Finding a crystal with a target shear modulus among crystals that contain carbon

We screen 11 crystals that contain carbon for a shear modulus of 201 GPa, allowing 7 GPa, with sequential HSE06 calculations in the unnamed code. Earlier calculations provide the volume per atom of each candidate, listed in the following table.

| candidate | structure | volume per atom (Å³) |
|---|---|---|
| HfTi2C3 | Immm | 10.861 |
| YAlCO | P6_3mc | 13.288 |
| Ta6CN2 | P-31m | 13.357 |
| HfTa2SiC4 | P3m1 | 13.475 |
| TaV3C4 | Pm-3m | 9.387 |
| MgSn3C4N8 | R-3m | 14.864 |
| MgBe7C4 | P-43m | 7.472 |
| Mg2Sc6C | Fm-3m | 21.898 |
| HfTi3CN3 | Pm-3m | 10.109 |
| TiAlWC | P-3m1 | 13.317 |
| Ti2VC3 | P-3m1 | 9.492 |

The choice of candidates follows a trend seen in earlier results for crystals that contain carbon. In these, a larger volume per atom usually comes with a lower shear modulus.

1. We start with TaV3C4 and obtain a shear modulus of 254 GPa.
2. To bring the value down, we move to YAlCO, which has a larger volume per atom (13.288 Å³). Its result is 110 GPa.
3. A linear estimate from the last two results places the target near a volume per atom of 10.823 Å³. The nearest remaining candidate, HfTi2C3 with 10.861 Å³, yields 197 GPa.

With this result inside the tolerance, the search identifies this crystal and concludes after three runs.